# Search over biaxial strain in the (0001) plane for a given density of GaSb (wurtzite)

The aim is to find the biaxial strain in the (0001) plane at which the density of GaSb (wurtzite) reaches 5.46 g/cm³, to within 0.02 g/cm³. This is answered with PBEsol calculations in GPAW. Runs may be carried out at 0, +1.2, +2.4 and +3.6 %, and at no other settings.

Starting at +2.4 % yields 5.37 g/cm³. The value so far is too low. Since stretching a crystal usually lowers its density, the next setting lies on the side this indicates, and 0 % gives 5.58 g/cm³.

On a linear estimate from the two most recent runs, the target lies near +1.4 %. A run at +1.2 %, the nearest available setting, gives 5.47 g/cm³. The result is within tolerance, which concludes the search.

All runs discussed in this section are collected in the table below, in chronological order.

```
strain (%)	density (g/cm³)
2.4	5.37
0	5.58
1.2	5.47
```